**Films that contain oxygen with a chosen ionisation energy**

The task is to find, among 10 films that contain oxygen, one with an ionisation energy of 9.6 eV, within 0.2 eV. Candidates are calculated one by one with HISS+SOC in the unnamed plane-wave code. The geometries come from an earlier relaxation with HSE06. Below is the band gap for each candidate, taken from earlier calculations.

| candidate | crystal structure | film | band gap (eV) |
|---|---|---|---|
| InBiO3(11-20) | R3c | 8.8 Å | 4.019 |
| Ba4P2O(110) | Cmce | 16.2 Å | 1.618 |
| NbGaO4(010) | P2/c | 16.7 Å | 5.345 |
| Ca2PtO4(100) | Pbam | 11.4 Å | 2.160 |
| CaSnO3(10-11) | R-3 | 13.6 Å | 4.621 |
| CdSnO3(11-20) | R3c | 8.3 Å | 3.082 |
| ScZrTaO6(100) | P4_2nm | 9.6 Å | 6.029 |
| BiVO4(100) | I4_1/amd | 7.3 Å | 4.649 |
| Ba3Lu2O6(101) | I4/mmm | 8.4 Å | 4.400 |
| TaGaO4(010) | P2/c | 11.2 Å | 5.716 |

Earlier results for films that contain oxygen show a trend. Those with a larger band gap mostly have a higher ionisation energy. This guides the choice.

The first candidate is Ba4P2O(110). Its ionisation energy comes out at 2.9 eV.

The last result is too low. So a crystal with a larger band gap is next: ScZrTaO6(100), with 6.029 eV. It gives 9.5 eV.

This is the crystal that was sought.